# Selection of a crystal with a target band gap from crystals that contain indium

Among 11 crystals that contain indium, the one with a band gap of 1.074 eV, within 0.080 eV, was sought. The band gap was calculated for one candidate at a time with r2SCAN+rVV10 in VASP. The geometries were taken from an earlier relaxation with PBE.

For all candidates, the mean atomic mass is known in advance, as listed below.

<table>
<tr><th>candidate</th><th>structure</th><th>mean atomic mass (u)</th></tr>
<tr><td>In4CdAs4S</td><td>R3m</td><td>90.3</td></tr>
<tr><td>InAuSn2</td><td>P-3m1</td><td>137.3</td></tr>
<tr><td>InCuO2</td><td>P6_3/mmc</td><td>52.6</td></tr>
<tr><td>In5As3P2</td><td>R3m</td><td>86.1</td></tr>
<tr><td>GaIn2SbAs2</td><td>I-4m2</td><td>95.2</td></tr>
<tr><td>ScGa6InN8</td><td>R-3m</td><td>43.1</td></tr>
<tr><td>Al3InP4</td><td>P-43m</td><td>40.0</td></tr>
<tr><td>InBiTeO2</td><td>I4mm</td><td>96.7</td></tr>
<tr><td>AlIn5Sb4P2</td><td>P3m1</td><td>95.8</td></tr>
<tr><td>GaIn3P4</td><td>P-43m</td><td>67.3</td></tr>
<tr><td>Al2InN3</td><td>Imm2</td><td>35.1</td></tr>
</table>

For crystals that contain indium, earlier results indicate that the band gap is mostly smaller where the mean atomic mass is higher. This was taken into account when the candidates were chosen.

For GaIn2SbAs2, the first candidate, the calculation gave 0.000 eV. This result is too low, so a candidate with a lower mean atomic mass was taken next: InCuO2, with a mean atomic mass of 52.6 u. It gave 0.477 eV. Too low a result led to the choice of a crystal with a lower mean atomic mass, namely Al2InN3 (35.1 u), which yielded 2.049 eV. A straight line through the last two results places the target at a mean atomic mass of about 46.0 u. Of the remaining candidates, ScGa6InN8 comes nearest (43.1 u), and it gave 1.128 eV. The result matches the target of 1.074 eV, and the search among the crystals was ended.